To find out which biaxial strain in the (10-10) plane gives Re (hcp) a density of 21.7 g/cm³, within 0.1 g/cm³, we carry out a series of PBEsol calculations in VASP 6.6.1. Calculations are available only at the following settings: -3, -1.5, 0, +1.5 and +3 %.

The search opens with a run at +1.5 %, which gives 20.9 g/cm³.

The value so far is too low. Since stretching a crystal usually lowers its density, the next setting to try is 0 %, which gives 21.2 g/cm³.

From a linear estimate based on the last two runs, the target should be reached near -2.5 %. The closest setting we can use is -3 %, and it yields 22.0 g/cm³.

The last two runs, joined by a straight line, suggest about -1.9 %. We therefore try -1.5 %, the nearest available setting, which gives 21.6 g/cm³.

That is close enough to the target of 21.7 g/cm³, and the search stops.